Searching among crystals of space group R-3 for a given maximum zone-centre phonon frequency without LO shift

We now seek, among 13 crystals of space group R-3, a crystal with a maximum zone-centre phonon frequency without LO shift of 656.31 cm⁻¹, allowing 40.00 cm⁻¹. The maximum zone-centre phonon frequency without LO shift is obtained with MACE-MPA-0 in MACE 0.3.16 for one candidate after another. Earlier calculations give the mean nearest-neighbour distance of every candidate. These values are collected in the following table.

```
candidate  mean nearest-neighbour distance (Å)
Zr7Pb2O16                                2.154
MgHfB2O6                                 1.535
AlRuBi2O6                                2.044
HfCdB2O6                                 1.555
Ni5CuSe6                                 2.505
ZrZnB2O6                                 1.540
ZrHgB2O6                                 1.566
Sr2YRuO6                                 2.121
InCu3S3                                  2.405
TiCdB2O6                                 1.542
ZrCdB2O6                                 1.559
NbRu3O8                                  2.019
Al3InO6                                  1.910
```

The choice is guided by what earlier results show for crystals of space group R-3: a larger mean nearest-neighbour distance usually comes with a lower maximum zone-centre phonon frequency without LO shift. Starting with ZrZnB2O6, we find a maximum zone-centre phonon frequency without LO shift of 1164.63 cm⁻¹. The result lies above the target. We therefore turn to a crystal with a larger mean nearest-neighbour distance, namely AlRuBi2O6 (2.044 Å), and obtain 578.03 cm⁻¹. A straight line through the last two points meets the target at a mean nearest-neighbour distance of about 1.977 Å. The nearest candidate left, NbRu3O8 with 2.019 Å, gives 598.26 cm⁻¹. This is too low, so the next candidate should have a smaller mean nearest-neighbour distance: Al3InO6, with a mean nearest-neighbour distance of 1.910 Å. It gives 735.18 cm⁻¹. Taken as a whole, the search leads to a plain conclusion. According to both the results and the rule that steered the search, a crystal meeting the target of 656.31 cm⁻¹ would need a mean nearest-neighbour distance between 1.910 Å and 2.019 Å. None of the remaining candidates has a mean nearest-neighbour distance in that range, so no further run followed the four runs already made. Of the crystals computed, NbRu3O8 came closest, with 598.26 cm⁻¹.